The shear modulus of crystals of space group P2/m: a screening study

This search looks among 8 crystals of space group P2/m for a shear modulus of 24.85 GPa within 3.00 GPa. Candidates are taken one by one, and each is calculated with PET-MAD-S 1.6 in UPET 0.3.1.

The table below gives the mean nearest-neighbour distance for each candidate, taken from earlier calculations.

```
candidate  mean nearest-neighbour distance (Å)
TaNb5                                   2.8483
Ta2NbWO8                                1.9960
Ti8Si5Ge3                               2.5988
Ta2NbWSe8                               2.5497
HfTaC2                                  2.2530
ScVMo2                                  2.6891
Co2PdPbO4                               1.9749
Ta2NbWS8                                2.4175
```

We can use a trend from earlier results for crystals of space group P2/m: those with a larger mean nearest-neighbour distance mostly show a lower shear modulus.

HfTaC2 is the first candidate. Its result is 154.69 GPa. Since the result is above the target, the next candidate should have a larger mean nearest-neighbour distance. We choose TaNb5 (2.8483 Å), which gives 14.83 GPa. From a straight line through the two most recent results, the target corresponds to a mean nearest-neighbour distance of about 2.8057 Å. The closest remaining crystal is ScVMo2 (2.6891 Å), with a result of 61.61 GPa. The outcome of this search is negative. Based on the results in hand and on the rule that steered the choice of candidates, we expected the right crystal to have a mean nearest-neighbour distance somewhere between 2.6891 Å and 2.8483 Å. The remaining candidates all lie outside that range, so no further run was set up. Of the crystals computed, TaNb5 gave the nearest value, 14.83 GPa.